### Adjustment of pressure toward a set lattice parameter c for Al2BAsN4 (Cm)

The target was a lattice parameter c of 4.8730 Å for Al2BAsN4 (Cm), within 0.0020 Å, reached by varying the pressure. The calculations used PET-OMAD-S in UPET. Runs were possible only at 0, 2, 4 and 6 GPa.

At 0 GPa, the first run gave 4.8893 Å. The value so far was too high. Since pressure usually shortens the lattice parameters, the next run used 2 GPa, which gave 4.8740 Å. This was within the tolerance, and the search for 4.8730 Å ended after two runs.